At which biaxial strain in the (001) plane does the elastic constant C13 of Ca3BN3 (P4/mmm) reach 53.7 GPa, within 0.7 GPa? Calculations with PBEsol in Quantum ESPRESSO answer this. We can run the calculation at -3.6, -2.4, -1.2 and 0 % only.

At −3.6 %, the first run gives 62.5 GPa.

Run one used an end setting and came out too high. That leaves settings on one side only. Next is −2.4 %, which gives 58.0 GPa.

The last two runs give a straight line. It reaches the target at about −1.3 %. We run at −1.2 %, the nearest setting, and get 53.3 GPa.

That is close enough. The search took three runs.